The aim is to find the biaxial strain in the (0001) plane at which the in-plane stress of CoBiO3 (R3c) reaches 2.980 GPa, to within 0.700 GPa. This is answered with LDA calculations in CP2K 2026.2. The set of permitted settings is limited to -2, -1, +1 and +2 %, and any run must use one of these.

Run one is made at +2 % and gives 6.715 GPa. It is known that more stretching needs more tensile stress. With the present value too high, the search therefore moves to +1 %, which returns 3.439 GPa. This is within tolerance of the target, so the search ends here.